Using PET-OMat-S in UPET, we calculate the density of PtIrSiGe (Pm) at several values of the biaxial strain in the (010) plane until it reaches 13.018 g/cm³, within 0.010 g/cm³. Calculations are available only at -1, -0.5, 0, +0.5 and +1 %, so the answer has to be chosen from among these settings.

Starting at 0 %, the result is 12.970 g/cm³.
The result up to now is too low. It is known that stretching a crystal usually lowers its density, so the setting should be changed in that sense, and we therefore try −1 %, obtaining 13.070 g/cm³.
The linear estimate from the last two runs is about −0.48 %, so the next run is at the nearest available setting, −0.5 %. It gives 13.019 g/cm³.
Since this lies within the tolerance of the target value, we stop here, having made three runs in total.